Among 13 crystals of four elements, I searched for one whose effective electron mass equals 0.36 mₑ to within 0.09 mₑ, using PBEsol calculations in Quantum ESPRESSO, one candidate at a time. The table below gives the band gap of every candidate, taken from earlier calculations.

| candidate | structure | band gap (eV) |
|---|---|---|
| GaIn2B5N8 | Pm | 0.886 |
| Ag6AsPS8 | Pm | 0.520 |
| Nb2Co2SiGe | P-4m2 | 0.919 |
| LiAgCO3 | P2_1 | 1.837 |
| Ga3AsP2O12 | C2 | 3.716 |
| MgAg2SiO4 | I-4 | 0.587 |
| ZrHf2TiO8 | C222 | 3.006 |
| Ti4GeSnO12 | C222 | 3.533 |
| ScV2GaO8 | P-1 | 2.021 |
| LiCr4BiO8 | I-4m2 | 1.160 |
| AlGa2In3N6 | P31m | 0.557 |
| NaMgBO3 | C2/c | 3.692 |
| LaPb2PO6 | Fm-3m | 2.037 |

In earlier results for crystals of four elements, the ones whose band gap is larger mostly have an effective electron mass that is larger. This trend, which I apply only within crystals of four elements, guided the choice.

The first candidate is ScV2GaO8, whose effective electron mass comes out as 2.38 mₑ. The value is above the target. Moving to a smaller band gap, I calculated Ag6AsPS8, whose band gap is 0.520 eV, and found 0.16 mₑ. Drawing a straight line through the two most recent results gives a band gap of roughly 0.655 eV. I therefore calculated MgAg2SiO4 (0.587 eV), the nearest candidate left, and obtained 0.36 mₑ. The search therefore ends here, with this crystal as the one sought.